**Screening of crystals that contain nitrogen for a target transverse speed of sound**

Among 12 crystals that contain nitrogen, a crystal with a transverse speed of sound of 3.867 km/s, within 0.080 km/s, was sought. The transverse speed of sound was calculated for one candidate at a time with PET-MAD-S 1.6 in UPET.

Earlier calculations give the following values of the volume per atom for the candidates.

<table>
<tr><th>candidate</th><th>volume per atom (Å³)</th></tr>
<tr><td>Y3Al2InN6 (P3m1)</td><td>15.1</td></tr>
<tr><td>Zr4Nb3N7 (C2/m)</td><td>11.6</td></tr>
<tr><td>Ti2Nb2CN3 (I4/mmm)</td><td>10.4</td></tr>
<tr><td>YSc4AlN6 (C2/m)</td><td>11.4</td></tr>
<tr><td>Ga6SbAs3N2 (P3m1)</td><td>19.7</td></tr>
<tr><td>Ga2PN (Pmc2_1)</td><td>15.4</td></tr>
<tr><td>NbMoCN (R3m)</td><td>10.8</td></tr>
<tr><td>Ti2N (R-3m)</td><td>12.5</td></tr>
<tr><td>Nb4AlSiN2 (P-6m2)</td><td>13.7</td></tr>
<tr><td>ZrTaNb2N4 (R3m)</td><td>11.2</td></tr>
<tr><td>Sr2NF (R-3m)</td><td>19.1</td></tr>
<tr><td>LuSbPNF2 (Pm)</td><td>18.0</td></tr>
</table>

Within crystals that contain nitrogen, earlier results link a larger volume per atom to a lower transverse speed of sound in most cases. The candidates were chosen on this basis.

The first candidate is Ga2PN, with a transverse speed of sound of 3.730 km/s. The result is too low. The next candidate, Y3Al2InN6, has a smaller volume per atom (15.1 Å³) and gives 3.127 km/s. Y3Al2InN6 moved the result away from the target. The volume per atom thus does not fully govern the outcome, and the search was continued. Since the value falls short of the target, Zr4Nb3N7 was taken next because of its smaller volume per atom of 11.6 Å³. The result is 3.863 km/s. This crystal meets the criterion, and the search stops here.